We want to find the strain along [110] under uniaxial stress at which Ba2ZrTiO6 (Fm-3m) attains a volume per atom of 13.65 Å³, to within 0.01 Å³. This is done with a series of calculations using rigid-ion Morse in LAMMPS 22 Jul 2025. In answering it, we can draw only on calculations at -1.5, -1, -0.5 and 0 %, the settings at which runs are possible.

At 0 %, the initial run gives a value of 13.71 Å³. The result up to this point is too high. It is known that stretching a crystal usually gives it more volume, so the setting has to be shifted accordingly, and with −0.5 % the calculation gives 13.68 Å³.

If the last two results are joined by a straight line, the target falls at about −1.00 %. The closest setting on offer is −1 %, which gives 13.65 Å³. The result is close enough to the target value of 13.65 Å³ to fall within the tolerance, and the search is complete after three runs.

To close this part, the table below summarizes every run in the sequence in which it was carried out.

```
strain (%)  volume per atom (Å³)
0                          13.71
−0.5                       13.68
−1                         13.65
```